# Looking among crystals that contain indium for a given density

The question is which of 11 crystals that contain indium has a density of 6.8 g/cm³, within 0.3 g/cm³. We calculate the density one candidate at a time, with PBE in VASP.

The following table shows the mean atomic mass, which is known for every candidate.

```
candidate   structure  mean atomic mass (u)
InSb             Cmcm                118.29
AlIn3Sb2N2       P4mm                 80.37
In2W           I4/mmm                137.83
MgInN          P4/nmm                 51.04
In2SnTe3        P-4m2                121.86
Ta4In          I4/mmm                167.72
GaIn5As6        P-4m2                 91.11
AlIn2As3        I-4m2                 80.23
InAs        NiAs type                 94.87
InBiO2           R-3m                 88.95
In8H               Pm                102.17
```

In earlier results for crystals that contain indium, the mean atomic mass and the density mostly rise together: a higher mean atomic mass tends to come with a higher density. This informs which candidate we take. The search begins with GaIn5As6, whose density turns out to be 5.3 g/cm³. Too low. The next candidate, In8H, has a higher mean atomic mass of 102.17 u and gives 6.7 g/cm³. That matches the target of 6.8 g/cm³, so this crystal is the one sought.